This search concerns 12 crystals of space group P-43m that contain sulfur, of which one with an effective hole mass within 0.02 mₑ of 0.22 mₑ is to be found. Each candidate is evaluated separately in VASP 6.6.1 with PBEsol.

Values of minimum direct gap from earlier calculations are given for all candidates in the following table.

```json
[
  {"candidate": "Mg3Ag2S4", "minimum direct gap (eV)": 1.091},
  {"candidate": "Zn4Te3S", "minimum direct gap (eV)": 1.021},
  {"candidate": "Cu4SO", "minimum direct gap (eV)": 1.144},
  {"candidate": "TaCu3S4", "minimum direct gap (eV)": 2.319},
  {"candidate": "VCu3S4", "minimum direct gap (eV)": 1.408},
  {"candidate": "Cd4SeS3", "minimum direct gap (eV)": 0.841},
  {"candidate": "Zn3CdS4", "minimum direct gap (eV)": 1.717},
  {"candidate": "NbCu3S4", "minimum direct gap (eV)": 2.104},
  {"candidate": "NbAg3S4", "minimum direct gap (eV)": 1.993},
  {"candidate": "Na3CaYS4", "minimum direct gap (eV)": 3.148},
  {"candidate": "Be4SeS3", "minimum direct gap (eV)": 2.436},
  {"candidate": "Na2Cd3S4", "minimum direct gap (eV)": 1.347}
]
```

The choice of candidates is guided by earlier results for crystals of space group P-43m that contain sulfur, in which a larger minimum direct gap mostly goes with a larger effective hole mass.

Be4SeS3 was calculated first and yielded 0.42 mₑ. Since the value was above the target, NbAg3S4 was tried next, with a smaller minimum direct gap of 1.993 eV. The result was 0.71 mₑ. The value obtained for NbAg3S4 runs counter to the rule of thumb, indicating that the minimum direct gap is not all that matters. The search is therefore continued. As the last result is too high, Zn4Te3S, with a smaller minimum direct gap (1.021 eV), was calculated next and gave 0.20 mₑ. With this result inside the tolerance, the search among the crystals was concluded after three runs.